Search for the biaxial strain in the (100) plane that brings the band gap of MgZnSe2 (P-4m2) to 2.599 eV, within 0.006 eV. The values are calculated with HSE06@PBE in GPAW. The geometries come from an earlier relaxation with PBE. The calculations can be done at -0.5, 0, +0.5 and +1 % and at no other setting.

The search begins at −0.5 %, with a result of 2.653 eV. A value that is too high at an end setting leaves one direction open. The search takes that direction. 0 % gives 2.652 eV. Go further in the same direction. At +0.5 %, the result is 2.595 eV. The target was 2.599 eV. This result is within the tolerance, so the search ends.